Using r2SCAN in VASP, I searched for the pressure that gives Ba2VBiN4 (P4mm) a mean nearest-neighbour distance of 2.20 Å, within 0.01 Å. Runs were possible only at 0, 4, 8 and 16 GPa, so the answer is limited to these settings.

Starting at 16 GPa, I get 2.13 Å. The last result was too low. Since pressure usually brings the atoms closer together, the target lies toward 4 GPa, and that run gave 2.20 Å. This falls within the tolerance, so I ended the search.